Finding the pressure that gives Ti3NbCo12 (Cmmm) the wanted lattice parameter a

Which pressure gives Ti3NbCo12 (Cmmm) a lattice parameter a of 7.07 Å, within 0.01 Å? Calculations with PBEsol in VASP settle this. We can run the calculations only at 0, 2.5, 5 and 10 GPa.

At 2.5 GPa, the first calculation yields 7.05 Å. With the value too low, we turn to 0 GPa, because pressure usually shortens the lattice parameters. This run gives 7.07 Å. That is close enough to the target of 7.07 Å, and the search ends.